It was to be determined which of 13 crystals of space group P2_1/c has a formation energy of -0.42 eV/atom within 0.05 eV/atom. Candidates were calculated one after the other using GPAW at the PBE+D3(BJ) level. The mean nearest-neighbour distance of each candidate is known from earlier calculations and is listed below.

\begin{tabular}{lr}
\hline
candidate & mean nearest-neighbour distance (Å) \\
\hline
AgF2 & 2.0925 \\
CuCl2 & 2.3169 \\
ZrS2 & 2.5349 \\
TaCl5 & 2.2959 \\
BiTeI & 3.0027 \\
AsCl5 & 2.2044 \\
AuTeI & 2.6861 \\
BiSe & 2.7546 \\
CuAgF4 & 1.9154 \\
CuIrAs2I2 & 2.5503 \\
NbCl5 & 2.2922 \\
As2S3 & 2.2953 \\
SbTeI & 2.9192 \\
\hline
\end{tabular}

The selection is guided by earlier results for crystals of space group P2_1/c, in which a larger mean nearest-neighbour distance mostly went with a higher formation energy.

CuCl2 was calculated first, yielding a formation energy of -0.52 eV/atom. Since the last result was too low, a candidate with a larger mean nearest-neighbour distance was taken. For ZrS2 (2.5349 Å), -1.69 eV/atom was obtained. Against expectation, the value for ZrS2 lies further from the target. Evidently the mean nearest-neighbour distance does not determine the outcome alone. The search was continued. A result below the target was obtained, so BiTeI was selected, having a larger mean nearest-neighbour distance of 3.0027 Å. The calculation gave -0.44 eV/atom. This crystal is therefore the one that was sought, and the search is ended.